Which biaxial strain in the (0001) plane brings the density of LaAl2BiO6 (R32) to 7.62 g/cm³, give or take 0.02 g/cm³? Runs with PBEsol in GPAW settle it. The available runs cover 0, +1, +2 and +3 % and nothing in between.

We start at +3 % and obtain 7.30 g/cm³.

The value so far is too low. Since stretching a crystal usually lowers its density, the next setting to try is +2 %, which gives 7.41 g/cm³.

Treating the change between the last two runs as linear, we expect the target near +0.1 %. The run at 0 %, the nearest available, gives 7.63 g/cm³.

With the target reached within the tolerance, no further runs are needed. In total the search took three runs.